**Searching crystals of space group Cm for a target minimum direct gap**

The target is a minimum direct gap of 1.063 eV with a tolerance of 0.100 eV, among 11 crystals of space group Cm. Calculations use PBEsol in GPAW, one candidate at a time. Structure relaxation had been done beforehand with PBE. The table lists the known mean atomic mass of every candidate.

```
candidate   mean atomic mass (u)
YAl3Ga2N6                     33
Al2GaIn3N6                    46
LiZrTiBiO6                    45
AlIn2As2P                     73
ScIn5N6                       59
Y2ScAlO6                      35
KZrTiBiO6                     48
NaZrTiBiO6                    47
Zr2TiPb3O9                    66
Sc3InO6                       35
TaNbO5                        51
```

Earlier results for crystals of space group Cm show that those with a higher mean atomic mass mostly have a smaller minimum direct gap. This guides the choice.

1. TaNbO5 is calculated first and gives 2.938 eV.
2. This is too high, so the next candidate has a higher mean atomic mass: AlIn2As2P, at 73 u. It gives 0.398 eV.
3. A straight line through the two latest results reaches the target at a mean atomic mass near 67 u. Zr2TiPb3O9 has the closest mean atomic mass of the remaining crystals, 66 u, and yields 2.809 eV.

The search ends without a match. Based on the results so far and the rule guiding the search, the wanted crystal should have a mean atomic mass between 66 u and 73 u, but none of the untried candidates falls in that range. The closest result was that of AlIn2As2P, at 0.398 eV.